**KF (rock salt): finding the share of F replaced by Br that gives the wanted bulk modulus**

The question here is which share of F replaced by Br brings the bulk modulus of KF (rock salt) to 18.76 GPa, within 0.90 GPa. I ran PBEsol in VASP to find it. The available runs cover 0, 25, 50, 75 and 100 % and nothing in between.

I start at 100 % and get 15.50 GPa. My first run used a setting at one end of the available range, and the value came out too low. That left only the settings on one side. I ran 50 % next, and it gave 19.09 GPa.

This lies close enough to the target of 18.76 GPa, and I stopped after two runs. By interpolation between runs, the value would be exactly 18.76 GPa at about 54.6 %.